Ti2NbSi6 (C222) with the strain along [010] under uniaxial stress varied to match a required density

The exercise asked at which strain along [010] under uniaxial stress the density of Ti2NbSi6 (C222) reached 4.703 g/cm³, within 0.005 g/cm³. Calculations with PET-OMAD-S in UPET were used to answer it. Only -1.5, -0.75, 0, +0.75 and +1.5 % were open to calculation, so the answer had to be chosen from among these values.

Starting at −1.5 %, we found 4.753 g/cm³. At this stage the value was too high. It is known that stretching a crystal usually lowers its density. The search therefore continued with 0 %, and the result was 4.705 g/cm³. This fell within the tolerance, so the search was complete after two runs.